Out of 11 films with (001) faces we seek one whose work function is 2.545 eV to within 0.060 eV, computing the work function for one candidate at a time with PBE in SIESTA 5.4.2. Earlier calculations give the mean nearest-neighbour distance for every candidate, as the following table shows.

| candidate | crystal structure | film | mean nearest-neighbour distance (Å) |
|---|---|---|---|
| Mo(001) | bcc | 11.1 Å | 2.681 |
| Li2Ag5(001) | C2/m | 8.6 Å | 2.770 |
| VO2(001) | P4_2/mnm | 4.3 Å | 1.814 |
| Fe5Ni7Cu2(001) | – | 9 Å, Cu at the surface | 2.449 |
| TiCu(001) | P4/nmm | 11.8 Å | 2.589 |
| Zn3CdPt2(001) | – | 7 Å, Cd at the surface | 2.564 |
| In3Ru(001) | P4_2/mnm | 10.8 Å | 2.726 |
| Fe5Ni7Ru2(001) | – | 9 Å, Ru at the surface | 2.459 |
| Cu(001) | fcc | 10.7 Å | 2.543 |
| NiCu6(001) | C2/m | 7.6 Å | 2.503 |
| RuSi(001) | P2_13 | 7.0 Å | 2.442 |

A guide for the search comes from earlier results for films with (001) faces. Within this group, a larger mean nearest-neighbour distance mostly goes with a smaller work function.

1. The first candidate is TiCu(001), with a work function of 3.136 eV.
2. The value is too high. We move to a larger mean nearest-neighbour distance and take Li2Ag5(001) (2.770 Å), which gives 2.567 eV.

With this the search is complete. This crystal meets the target of 2.545 eV within the tolerance.